Target: a mean nearest-neighbour distance of 2.52 Å, within 0.01 Å, among 8 crystals of space group P3m1. Each candidate is calculated with PBE+D3(BJ) in the unnamed code, one after the other.

For all candidates, the mean atomic mass is known beforehand:

| candidate | mean atomic mass (u) |
|---|---|
| ZrTeSe | 99.3 |
| LiSbO2 | 40.2 |
| Pt2Te2SeS | 126.1 |
| Ti4Te3SeS4 | 65.1 |
| AlInSeS | 63.2 |
| Hf3SeS5 | 86.1 |
| GaIn3Se4 | 91.3 |
| TaMoSe2S2 | 83.2 |

Earlier results for crystals of space group P3m1 show that those with a higher mean atomic mass mostly have a larger mean nearest-neighbour distance. The search uses this to choose the next candidate.

The first run, for LiSbO2, yields a mean nearest-neighbour distance of 2.10 Å. To raise the result, the search moves to a higher mean atomic mass, choosing ZrTeSe (99.3 u). Its result is 2.75 Å. Linear estimate from the last two results: a mean atomic mass of about 78.4 u. Nearest candidate left: TaMoSe2S2, with 83.2 u, giving 2.48 Å. The linear estimate from the last two results is a mean atomic mass of about 85.6 u. The closest remaining candidate is Hf3SeS5, with 86.1 u. It gives 2.55 Å. Result of the search: no match. Over four runs, the computed values together with the search rule have placed the expected mean atomic mass between 83.2 u and 86.1 u, and no untried candidate is in that range. The closest value obtained is 2.55 Å for Hf3SeS5.